### Finding the strain along [110] under uniaxial stress at which CaC2 (I4/mmm) reaches a target transverse strain

We sought the strain along [110] under uniaxial stress at which the transverse strain of CaC2 (I4/mmm) reaches −0.38 %, within 0.04 %, using PW91 calculations in VASP 6.6.1. Runs can be carried out only at -3, -1.5, +1.5 and +3 %, with no intermediate settings.

A first calculation at +1.5 % gives a value of −0.20 %.

It is known that a crystal that is stretched in one direction usually shrinks across it. As the value reached so far is too high, the search moves to the side this points to, where +3 % gives −0.39 %. The value is within the tolerance, which ends the search.